Calculations with PBEsol in the unnamed plane-wave code, made for one candidate at a time, are to find which of 12 crystals that contain titanium has a density of 7.2 g/cm³, within 0.2 g/cm³.

The search can draw on the mean atomic mass of each candidate, already known and given in the table below.

\begin{tabular}{lr}
\hline
candidate & mean atomic mass (u) \\
\hline
Ba2CaTi3O9 (P4/mmm) & 40.16 \\
TiTaGe2 (R-3m) & 93.52 \\
TiIn2 (P4/mmm) & 92.50 \\
Ti2MoSi6 (C222) & 40.02 \\
TiVO4 (Pc) & 27.13 \\
TiAlCN (P3m1) & 25.22 \\
TiNi4GeO8 (F-43m) & 34.52 \\
SrTiO3 (P6\_3/mmc) & 36.70 \\
ZrHfTi2O8 (I-4m2) & 41.12 \\
Ti3AlN4 (R-3m) & 28.33 \\
Ti2TaBi (P4/mmm) & 121.42 \\
TiNiGe2 (Pmn2\_1) & 62.95 \\
\hline
\end{tabular}

Since earlier results for crystals that contain titanium mostly pair a higher mean atomic mass with a higher density, the candidates are chosen accordingly.

1. For ZrHfTi2O8, the first candidate, the calculated density is 5.6 g/cm³.
2. Too low a result calls for a higher mean atomic mass. The choice falls on TiNiGe2, whose mean atomic mass is 62.95 u, and it gives 7.3 g/cm³.

It is thus the crystal that was looked for.